Calculations with PBE in VASP determine at which strain along [001] under uniaxial stress the uniaxial stress of ZrHfNb2O8 (P2/m) reaches 1.347 GPa within 0.200 GPa. Calculations are available only at -1.6, -0.8, +0.8 and +1.6 %.

A first run at +1.6 % gives 2.558 GPa. -0.8 % is chosen next because the value is too high and more stretching needs more tensile stress. It gives -1.193 GPa. A linear estimate from the last two runs puts the target at about +0.83 %. The nearest setting available is +0.8 %, which gives 1.225 GPa. This lies within tolerance, so the search stops after three runs.